## Finding a crystal with a set effective electron mass among crystals that contain indium

We search 10 crystals that contain indium for an effective electron mass of 0.22 mₑ within 0.02 mₑ, calculating each candidate separately with PBE in GPAW 26.7.0.

The following table lists the band gap for each candidate, taken from earlier calculations.

```
candidate	band gap (eV)
Sc3InO6 (Pm)	2.72
NaInTe2 (I4/mcm)	0.63
Ga2InBiO6 (R3)	1.84
Al2Ga2InAs5 (Imm2)	0.44
In2Cd3GeO8 (Cm)	0.34
In2HgSe4 (I-4)	0.65
Al8GaInAs10 (Cm)	1.20
GaInAg2S4 (I-4)	0.61
InTl2AgCl6 (P-3m1)	2.78
LiInTeSe (I2_12_12_1)	1.44
```

The search draws on a trend from earlier results: crystals that contain indium with a larger band gap mostly have a larger effective electron mass.

For In2Cd3GeO8, the first candidate, the calculation yields 0.13 mₑ.

Too low, so we choose GaInAg2S4, whose band gap is larger at 0.61 eV. Its result is 0.11 mₑ.

With GaInAg2S4, the value moves away from the target, which shows that the band gap is not the only factor at work. Since the value is too low, we move to a larger band gap and calculate Al8GaInAs10 (1.20 eV), which yields 0.09 mₑ.

The result for Al8GaInAs10 moves away from the target, against the rule of thumb, so the band gap is not all that counts. To raise the value, the next candidate is LiInTeSe, with a larger band gap of 1.44 eV. It gives 0.21 mₑ.

That matches the target of 0.22 mₑ within the tolerance, and the search ends after four runs.